# Pressure as a control on the minimum optical phonon frequency of C5F4 (P2_1/c)

For C5F4 (P2_1/c), we search for the pressure that yields a minimum optical phonon frequency of 40.5 cm⁻¹ within 0.9 cm⁻¹, running rVV10 calculations in the unnamed plane-wave code. Runs are available at 0, 0.5, 1 and 1.5 GPa and at no other settings.

The first run, at 0 GPa, gives 22.5 cm⁻¹. With the first run at the edge of the range and its value too low, every remaining candidate lies on one side. The search turns to 1 GPa and obtains 36.0 cm⁻¹. A linear estimate places the target at about 1.33 GPa. Taking the nearest available setting, 1.5 GPa, we obtain 40.7 cm⁻¹. This value, 40.7 cm⁻¹ at 1.5 GPa, meets the target, and the search stops.